# Using share of Ni replaced by Pt to steer NiSi (Pnma) toward a chosen bulk modulus

This search concerns NiSi (Pnma): which share of Ni replaced by Pt gives a bulk modulus of 194.25 GPa, within 0.50 GPa? Each run is a PBEsol calculation in the unnamed plane-wave code. Only the settings 0, 25, 50, 75 and 100 % are available, so the search is limited to these values.

At 25 %, the first result is 187.61 GPa. This falls short of the target. A second run at 75 % shows how the value responds, giving 194.02 GPa. That is within the tolerance, and the search ends after two runs.